We wish to determine the pressure for which Si11Ge3 (Imm2) has a mean nearest-neighbour distance of 2.322 Å, allowing a tolerance of 0.002 Å. Each trial is a calculation with Tersoff, carried out in LAMMPS. The admissible settings for a run are 0, 1.5, 3 and 6 GPa. No other values can be treated.

The first run, at 0 GPa, gives 2.367 Å. As the value found so far is too high and pressure usually brings the atoms closer together, the search continues with 3 GPa. The result at this setting is 2.343 Å. Drawing a straight line through the two most recent points, we expect the target at roughly 5.6 GPa. The closest setting we can use is 6 GPa. It gives 2.322 Å. This lies within the tolerance of the target, and the search ends here after three runs.